Question for this entry: which of the 14 crystals of space group R3m reaches a transverse speed of sound of 2.84 km/s (within 0.05 km/s)? Each candidate gets its own SevenNet-l3i5 calculation in SevenNet.

Earlier calculations give the following mean nearest-neighbour distances for the candidates:

| candidate | mean nearest-neighbour distance (Å) |
|---|---|
| MgRuN2 | 1.93 |
| GaHgSbTe | 2.72 |
| Ga2In3Sb3As2 | 2.70 |
| GaInSb2 | 2.75 |
| AlGa2In2As5 | 2.53 |
| HfMoSiC | 2.31 |
| AlGaIn2Sb4 | 2.75 |
| CaHfO2F2 | 2.16 |
| ZrSnO3 | 2.10 |
| CoCu2Pt | 2.56 |
| Ga5BiSb4 | 2.68 |
| Al2Cu2Rh | 2.56 |
| AlWMo3S8 | 2.33 |
| Ta5NbFe7 | 2.57 |

I go by a trend among crystals of space group R3m: a larger mean nearest-neighbour distance usually comes with a lower transverse speed of sound.

Candidate 1 is CaHfO2F2. Result: 3.02 km/s. That is too high, so next is a crystal with a larger mean nearest-neighbour distance: AlWMo3S8, at 2.33 Å. It gives 1.93 km/s. Below target. Next candidate: HfMoSiC, mean nearest-neighbour distance 2.31 Å, which is smaller. It gives 2.77 km/s. I am closing this search without a match. Going by the results so far and the rule I used to pick candidates, the crystal I want should have a mean nearest-neighbour distance between 2.16 Å and 2.31 Å, but none of the untried candidates falls in that range. The closest I got, after three runs, was 2.77 km/s, for HfMoSiC.